Calculations with SevenNet-0 in SevenNet were performed for one candidate at a time, to identify which of 14 crystals of space group Pm has a bulk modulus of 166.87 GPa within 7.00 GPa. For each candidate, the mean nearest-neighbour distance is available from earlier calculations and is given in the following table.

```json
[
  {"candidate": "Al5B3N8", "mean nearest-neighbour distance (Å)": 1.70},
  {"candidate": "HfTiW2Si4", "mean nearest-neighbour distance (Å)": 2.55},
  {"candidate": "Co2Pt2Si3Ge", "mean nearest-neighbour distance (Å)": 2.37},
  {"candidate": "CaZn2CdO4", "mean nearest-neighbour distance (Å)": 2.06},
  {"candidate": "GdY3Ga4O12", "mean nearest-neighbour distance (Å)": 2.06},
  {"candidate": "Cd4Hg4SeS7", "mean nearest-neighbour distance (Å)": 2.59},
  {"candidate": "Mg6ZnCd3O10", "mean nearest-neighbour distance (Å)": 2.17},
  {"candidate": "Ni4Si3Ge", "mean nearest-neighbour distance (Å)": 2.31},
  {"candidate": "Ti3Al5Co4", "mean nearest-neighbour distance (Å)": 2.53},
  {"candidate": "MnFe2NiB4", "mean nearest-neighbour distance (Å)": 1.95},
  {"candidate": "ScBiSb2Te3Se3", "mean nearest-neighbour distance (Å)": 2.83},
  {"candidate": "Pd2Pt2Si3Ge", "mean nearest-neighbour distance (Å)": 2.46},
  {"candidate": "Cu5PdSn2", "mean nearest-neighbour distance (Å)": 2.66},
  {"candidate": "Si3Ge8Sn6C3", "mean nearest-neighbour distance (Å)": 2.30}
]
```

Among crystals of space group Pm, a larger mean nearest-neighbour distance has mostly gone with a lower bulk modulus in earlier results, and the selection was made accordingly.

The calculation for Cd4Hg4SeS7, taken first, yields 48.74 GPa. To raise the result, a candidate with a smaller mean nearest-neighbour distance was selected: GdY3Ga4O12, with 2.06 Å. It gives 170.33 GPa. The result matches the target of 166.87 GPa within the tolerance, so this is the crystal sought.